For Ga8Te3Se3S2 (Pm), the share of Ga replaced by Al giving a lattice parameter c of 16.297 Å, within 0.020 Å, was sought. The runs used PBE+D3(BJ) in GPAW 26.7.0. Runs were available for 0, 25, 62.5, 87.5 and 100 %, and only for these.

The search began at 25 %, which gave 16.150 Å.

Since the result was too low and a single run gave no direction, a second run followed at 0 %. The result was 16.054 Å.

The straight line through the last two points crossed the target at about 63 %. At 62.5 %, the nearest setting, the result was 16.297 Å.

The search ended here, since the result was within the tolerance.